To determine the pressure at which VGaO4 (Cmmm) attains a density of 5.45 g/cm³, within 0.02 g/cm³, a series of PBEsol calculations was carried out in Quantum ESPRESSO 7.5. Calculations are available only at 0, 5, 10 and 15 GPa, so the search is confined to these settings.

Starting at 0 GPa, the calculation gives 5.20 g/cm³. Because pressure raises the density, a result that is too low points to the side of the range where 5 GPa lies, and the run at that setting gave 5.32 g/cm³.

A linear estimate based on the two most recent runs places the target near 10.4 GPa, so the next calculation is made at 10 GPa, the closest available setting. It yields 5.44 g/cm³. This is close enough to the target of 5.45 g/cm³, and the search ended after three runs.